Which pressure gives GaB5P3N3 (P3m1) the volume per atom we want

The task is to find the pressure at which GaB5P3N3 (P3m1) has a volume per atom of 9.36 Å³, within 0.02 Å³. I use LDA calculations in CP2K for it. The available runs cover 0, 1.5, 3 and 4.5 GPa, with nothing in between.

Starting at 3 GPa, I get a value of 9.27 Å³.
So far the value comes out too low. I choose 0 GPa next because pressure lowers the volume per atom, and it gives 9.48 Å³.
A straight line through the last two runs reaches the target at about 1.7 GPa. The nearest setting available is 1.5 GPa, and it gives 9.37 Å³.
That is within the tolerance, and the search stops here.